Our task is to find, among 12 crystals of four elements, a crystal whose effective electron mass is 0.61 mₑ, within 0.02 mₑ. We use PBE in VASP and calculate one candidate after another. From earlier calculations we already know the minimum direct gap of each candidate. Here they are:

| candidate | minimum direct gap (eV) |
|---|---|
| Ga2B3As2N3 (Cm) | 0.91 |
| RbNaH2O2 (Pm) | 2.51 |
| ZrPbSeO2 (P4/mmm) | 1.17 |
| VGe2SbO6 (Amm2) | 1.67 |
| Zn3CdTe2Se2 (P-4m2) | 0.69 |
| La2LuAl3O9 (Cmmm) | 3.62 |
| SnPb4SeS4 (I4mm) | 0.38 |
| Cs2CdSe2O6 (R-3m) | 3.54 |
| Si2GeSnO8 (P3m1) | 2.87 |
| Na6TeSCl2 (C2) | 2.17 |
| CsYHf2O6 (P4/mmm) | 3.24 |
| MgAlInO4 (R3m) | 2.68 |

Earlier results for crystals of four elements show that those with a larger minimum direct gap mostly have a larger effective electron mass. We use this to guide our choice.

1. The first candidate is CsYHf2O6, which gives 0.52 mₑ.
2. We are below the target, which points to a larger minimum direct gap. The next candidate is Cs2CdSe2O6, with a minimum direct gap of 3.54 eV, and it gives 0.60 mₑ.

This crystal meets the target of 0.61 mₑ, so no more candidates need to be checked. In total the search took two runs.